The task is set for TaNbV2O10 (Amm2). At which biaxial strain in the (001) plane does its density come to 3.95 g/cm³, within 0.01 g/cm³? Calculations with PW91 in SIESTA are used to answer this. Available settings: 0, +1, +2 and +3 %. No other settings can be run.

The starting point is 0 %. There, 4.01 g/cm³ is found.

+2 % is chosen next. The reason is that the current value is too high and stretching a crystal usually lowers its density. The run at +2 % gives 3.90 g/cm³.

By a linear estimate, about +1.1 % is needed. This is rounded to +1 %. There, 3.95 g/cm³ is obtained.

This is within the tolerance, and the search ends.